We determine the thickness of a hydrogen-capped film with (110) faces for which the minimum direct gap of SiGe (zinc blende) equals 3.6 eV within 0.1 eV, and we do so by running PBE0@PBE calculations in GPAW. We first relax all structures with PBE and then carry out the calculations on them. For this question, the available settings are 4, 7.9, 11.9 and 15.8 Å, and we cannot compute any values in between.

We begin with a run at 15.8 Å, which gives 2.2 eV. I start at one end of the range, and the result falls short. This leaves settings on one side only. With 7.9 Å, the value becomes 2.6 eV.

We keep the direction of the last step and go further, to 4 Å, where we get 3.6 eV. The search stops here, with three runs in total, because this value matches 3.6 eV closely enough.